### The density of Au2Pb (cubic Laves) as a function of the biaxial strain in the (110) plane

The question here is at which biaxial strain in the (110) plane the density of Au2Pb (cubic Laves) comes to 15.49 g/cm³, to within 0.02 g/cm³. Calculations with EAM in LAMMPS are used to find it. The settings open to us are limited to 0, +1.2, +2.4 and +3.6 %, so only these can be considered.

We start with 0 % and obtain 15.77 g/cm³. The result is too high. Physics helps with the next choice here: stretching a crystal usually lowers its density. Following this, we move to +1.2 %, which gives 15.63 g/cm³. Fitting a straight line to the last two points, we expect the target at roughly +2.4 %. The closest available choice, +2.4 %, yields 15.48 g/cm³. This is within the tolerance, so the search ends here.